### Finding the biaxial strain in the (001) plane for a set effective hole mass in HfSiSn2O8 (Cmmm)

This entry finds the biaxial strain in the (001) plane at which the effective hole mass of HfSiSn2O8 (Cmmm) reaches 1.82 mₑ, within 0.01 mₑ. Calculations with PBEsol in VASP 6.6.1 supply each value. Only the settings -1.5, 0, +1.5 and +3 % are available for this search.

At 0 %, the first calculation gives 1.76 mₑ.
That falls short of the target. To learn which way to go, a second run at +3 % follows and returns 1.88 mₑ.
A linear estimate from the last two runs puts the target near +1.5 %. The run at +1.5 %, the closest setting available, gives 1.82 mₑ.
This lies within the tolerance, so the search stops here.